**Target mean nearest-neighbour distance for Al2AsP (P-4m2): search over biaxial strain in the (001) plane**

At which biaxial strain in the (001) plane does the mean nearest-neighbour distance of Al2AsP (P-4m2) come to 2.4122 Å, within 0.0020 Å? Calculations with GFN1-xTB in tblite are used to answer this. Calculations are available only at the following settings: 0, +1.5, +3 and +4.5 %.

The first run, at 0 %, gives 2.3921 Å.

It is known that stretching a crystal usually moves its atoms apart. As the value was too low, the search moved to +1.5 %, and the result was 2.4029 Å.

The linear estimate from the last two runs is about +2.8 %. The run is made at +3 %, the nearest available setting, and gives 2.4135 Å.

This is within the tolerance, and the search was stopped after three runs.

For reference, the runs are tabulated below in the order in which they were made.

| strain (%) | mean nearest-neighbour distance (Å) |
|---|---|
| 0 | 2.3921 |
| 1.5 | 2.4029 |
| 3 | 2.4135 |